We seek the strain along [001] under uniaxial stress at which Si4GeSnN8 (Pm) has a band gap of 1.715 eV. A deviation of 0.004 eV is accepted. The band gap is calculated with GFN1-xTB, using tblite 0.8.0. Runs are possible at -3, -1.5, 0, +1.5 and +3 %, and at no other setting.

We begin at 0 %. The result is 1.682 eV. The value is below the target. The direction to move is not yet known, so we try -3 %. The result is 1.721 eV. Between -3 % and 0 % the value must pass the target. The setting -1.5 % lies in that interval. It gives 1.712 eV. This is within the tolerance. No further run is needed. An interpolation between the runs places the exact value of 1.715 eV at about -2.00 %.